The target is a band gap of 3.84 eV with a tolerance of 0.20 eV, among 11 crystals that contain oxygen. Calculations use r2SCAN in the unnamed code, one candidate at a time.

From earlier calculations, the candidates have the following formation energies:

| candidate | structure | formation energy (eV/atom) |
|---|---|---|
| Lu2GaInO6 | P-6m2 | -2.8760 |
| TiNbO4 | Cm | -3.0008 |
| HfO2 | rutile | -3.7610 |
| MgNiO3 | R-3 | -1.7435 |
| SrCaZr2O6 | Fm-3m | -3.4719 |
| Ba2Al3GaO8 | P3 | -3.0983 |
| InAu3O2 | Pmma | -0.1342 |
| MgNb2Pb3O9 | P-3m1 | -2.2916 |
| Ca2TiPtO6 | I4/m | -2.5676 |
| Cd4SiSnO8 | F-43m | -1.6759 |
| BaCaTi2O6 | Amm2 | -3.3987 |

Among crystals that contain oxygen, a higher formation energy has mostly gone with a smaller band gap in earlier results, and the search uses this. We begin with Ca2TiPtO6. Its band gap comes out as 1.32 eV. The last result is below the target, so HfO2 follows, whose formation energy of -3.7610 eV/atom is lower. It yields 4.53 eV. Drawing a straight line through the last two points gives a formation energy of about -3.5045 eV/atom for the target. SrCaZr2O6, with -3.4719 eV/atom, is the nearest remaining candidate and gives 3.90 eV. That matches the target of 3.84 eV, and the search among the crystals stops here.